Among 8 crystals of space group R3m that contain sulfur, one with an effective hole mass of 0.27 mₑ (tolerance 0.02 mₑ) is sought. Each candidate is calculated in turn with PBEsol in VASP. Each candidate's minimum direct gap, taken from earlier calculations, is listed below.

```
candidate	minimum direct gap (eV)
ZnInPS	0.70
ZnBeS2	3.20
Zn3HgSeS3	0.97
Zn3Be2SeS4	2.71
Mg7Se3S4	2.62
Zn2Pb3Se2S3	1.01
Al4CdAs4S	1.44
Sb3AsS3	1.82
```

For crystals of space group R3m that contain sulfur, earlier results link a larger minimum direct gap mostly to a larger effective hole mass. The next candidate is picked accordingly.

1. First: ZnInPS, giving 0.20 mₑ.
2. Too low, hence Zn3HgSeS3, with minimum direct gap 0.97 eV, which is larger. It gives 0.27 mₑ.

This crystal is therefore the answer, found after two runs.